Our goal is a density of 6.862 g/cm³ for SnO2 (rutile), within 0.005 g/cm³, and the setting we can change is the strain along [001] under uniaxial stress. We find it by running PBEsol calculations in the unnamed code. The settings available to us are limited to -3, -1.5, 0, +1.5 and +3 %, so the search has to stay within these values.

As a starting point we choose 0 %, and the calculation gives 6.851 g/cm³. The value so far is too low. We know that stretching a crystal usually lowers its density, so the next setting should lie on the side this points to. We try -3 %, which gives 6.907 g/cm³.

Since the target is between what we found at -3 % and at 0 %, we next run at -1.5 %, which sits between these settings. The result is 6.878 g/cm³. The search ends without a matching setting. The target of 6.862 g/cm³ lies between the results for -1.5 % and 0 %, which are neighbouring settings, but neither result is within the tolerance. The closer of the two is 0 %, with 6.851 g/cm³. A straight line between the two results would reach the target at about -0.6 %.

It helps to see all the runs side by side, so they are summarized below in the order in which they were done.

```
strain (%),density (g/cm³)
0,6.851
-3,6.907
-1.5,6.878
```